The task is to find, among 16 crystals that contain oxygen, a crystal with a band gap of 7.20 eV, within 0.10 eV. The band gap is computed for one candidate after another, using DD-RSH-CAM in VASP. The crystal structures were relaxed beforehand with HSE06. The table below gives the known mean atomic mass of every candidate.

```
candidate,structure,mean atomic mass (u)
ZrO2,Pca2_1,41.1
LuGaO3,cubic perovskite,58.5
Ca2SnO4,I4/mmm,37.6
LiO,P4_2/mnm,11.5
YVO4,I4_1/amd,34.0
Li8GeSnO8,Amm2,20.8
BaO2,I4/mmm,56.4
RbNbO3,P4mm,45.3
Na2InH4IO4,P4/nmm,29.6
HfCd4SiO8,P2/m,56.0
TaBiO4,I4_1/amd,75.7
In2Ge2O7,C2/m,44.3
LaAuO2,Pnnm,92.0
LaLuAl2O6,P-3m1,46.4
ZrGeO4,I4_1/a,38.0
Li3BiO4,I-43m,36.7
```

For crystals that contain oxygen, earlier results link the mean atomic mass to the band gap. A higher mean atomic mass mostly comes with a smaller band gap. The search follows this trend.

A first calculation for Ca2SnO4 yields a band gap of 5.93 eV. That value is too low. A lower mean atomic mass should help, so we try Li8GeSnO8 (20.8 u). The result is 7.23 eV. The value 7.23 eV for Li8GeSnO8 lies within the tolerance. So Li8GeSnO8 is the answer, found after two runs.